# Screening crystals of three elements by density

Among 8 crystals of three elements, we look for a density of 3.94 g/cm³, within 0.10 g/cm³. Calculations with PBE+D3(BJ) in CP2K test the candidates one after another.

For every candidate, the mean atomic mass is known in advance:

| candidate | mean atomic mass (u) |
|---|---|
| BPO4 (I-4) | 18 |
| NaLi3Cl4 (Pm-3m) | 23 |
| GaInSe2 (Pm) | 86 |
| GeSn2C (P-4m2) | 81 |
| Al5Sb4As (R3m) | 70 |
| BaCa2F6 (Immm) | 37 |
| AlPN2 (P-4m2) | 21 |
| GaAl3N4 (P-4m2) | 26 |

For crystals of three elements, earlier results help. When the mean atomic mass is higher, the density is mostly higher as well. The choice follows this trend. We start with GeSn2C. The result is 6.00 g/cm³. Above target, so the search turns to a lower mean atomic mass. BaCa2F6 has 37 u and gives 3.88 g/cm³. The result matches 3.94 g/cm³ within the tolerance. The search among the crystals stops here.